At what biaxial strain in the (001) plane does SrO2 (Cmcm) have a band gap of 2.57 eV, within 0.01 eV? PBEsol runs in the unnamed plane-wave code are used to find out. Runs are possible only at -1, 0, +1 and +2 %.

At +2 %, the first result is 2.50 eV. Run one took an extreme setting and fell short. Settings on one side are all that is left. Trying +1 % gives 2.53 eV.

By a linear estimate, the target lies near -0.3 %. The next run uses the nearest setting, 0 %, and returns 2.57 eV. That is within the tolerance of the target, so the search ends.

All runs described above are listed below in the order they were made.

```
strain (%)  band gap (eV)
2                    2.50
1                    2.53
0                    2.57
```